### CdS (zinc blende): setting the minimum direct gap by pressure

At what pressure does the minimum direct gap of CdS (zinc blende) reach 1.11 eV, within 0.01 eV? Calculations with PBE in VASP answer this. We may pick from 0, 2, 4 and 8 GPa. No other setting can be run.

We start at 0 GPa. The result is 1.03 eV.

The first run used the setting at one end of the range. Its result was too low. Only settings on one side remain, so 2 GPa comes next. It gives 1.11 eV.

This is within the tolerance. The search ends.